Finding the biaxial strain in the (100) plane at which Cd4Te3Se (Cm) reaches a target in-plane stress

This section seeks the biaxial strain in the (100) plane that brings the in-plane stress of Cd4Te3Se (Cm) to 1.0 GPa, within 0.2 GPa. The calculations are done with Stillinger-Weber in LAMMPS. Within this work, runs are possible at -2.4, -1.2, +1.2 and +2.4 % and at no other settings.

First, -2.4 % is tried, giving -2.2 GPa. It is known that more stretching needs more tensile stress. With the present value too low, the next run therefore uses +1.2 %, which yields 1.0 GPa. With this value inside the tolerance, the search is complete after two runs.